**Selecting from crystals of space group P4/m by lattice parameter a**

Using r2SCAN in VASP, we calculate the lattice parameter a of 9 crystals of space group P4/m one after the other until one reaches 6.4935 Å within 0.0800 Å. For every candidate the mean atomic mass is already known. The table gives it.

```
candidate,mean atomic mass (u)
HfTi5Si4,53.02
HfTi5Ge4,70.83
In5Ni4Cu,87.24
LaYB4C4,31.91
HfTi5Sn4,89.27
Li2BiSbO6,44.06
Ga4In3AgS8,61.73
Li2NbBiO6,41.18
Li2VBiO6,36.98
```

Among crystals of space group P4/m, a higher mean atomic mass mostly goes with a larger lattice parameter a, as earlier results show. The search uses this relation to choose its candidates. The first candidate is Ga4In3AgS8, and its lattice parameter a comes out as 7.7873 Å. Too high a value calls for a lower mean atomic mass. With 31.91 u, LaYB4C4 fits, and its calculation yields 5.3718 Å. From a linear estimate through the last two points, the target requires a mean atomic mass near 45.76 u. The nearest remaining candidate is Li2BiSbO6, at 44.06 u, which gives 5.4624 Å. Since the result falls short of the target, the next candidate has a higher mean atomic mass. We take HfTi5Si4 (53.02 u) and find 6.7772 Å. After four runs, the search ends without a match. The results so far, together with the rule that guides the search, place the wanted crystal at a mean atomic mass between 44.06 u and 53.02 u, but none of the untried candidates falls in that range. The closest result belongs to HfTi5Si4, at 6.7772 Å.